Using PBE in VASP, we look for the biaxial strain in the (100) plane at which NiPt3Si4 (Pm) has a density of 10.377 g/cm³, give or take 0.020 g/cm³. Runs are limited to 0, +1, +2 and +3 %, and no other setting can be chosen.

Our first setting is 0 %. The result is 10.755 g/cm³.

The current value is too high. Since stretching a crystal usually lowers its density, the next setting has to lie on the side that corrects this, which is +1 %. It gives 10.631 g/cm³.

From a straight line through the last two points, the target should lie near +3.0 %. The nearest setting we can use is +3 %, and it gives 10.391 g/cm³.

The result is within the tolerance, which ends the search.